Setting the biaxial strain in the (001) plane to reach a chosen volume per atom in LiYO2 (P2_1/c)

For LiYO2 (P2_1/c), we search for the biaxial strain in the (001) plane that brings the volume per atom to 13.52 Å³. A result within 0.03 Å³ counts as a match. The method is PET-OMat-S, and the program is UPET. The runs are limited to -2.4, -1.2, 0, +1.2 and +2.4 %.

We begin with a run at 0 %. It gives 13.15 Å³. The value so far is too low. We know that stretching a crystal usually gives it more volume. So the next run used +1.2 %. It gave 13.33 Å³. From the last two runs, a straight line puts the target near +2.5 %. We use +2.4 %, which is nearest. This gives 13.51 Å³. So the target of 13.52 Å³ is met within the tolerance. It took three runs.